This section searches for the biaxial strain in the (001) plane that gives NiCu (P4/mmm) a mean nearest-neighbour distance of 2.455 Å, within 0.004 Å, using PBEsol in VASP 6.6.1. The workflow can run calculations only at -2.4, -1.6, -0.8 and 0 %.

The search begins with a run at 0 %, which gives 2.467 Å. The current value is too high. Since stretching a crystal usually moves its atoms apart, the next setting has to lie on the side that corrects this, which is −1.6 %. It gives 2.427 Å.

Fitting a straight line to the last two runs places the target at about −0.48 %. We take −0.8 %, the nearest available setting, which yields 2.447 Å. The search ends without a setting inside the tolerance. The target of 2.455 Å falls between the results of −0.8 % and 0 %, two neighbouring settings, but neither lands close enough. The better of them is −0.8 %, at 2.447 Å. Linear interpolation between the two results gives about −0.48 % for the target.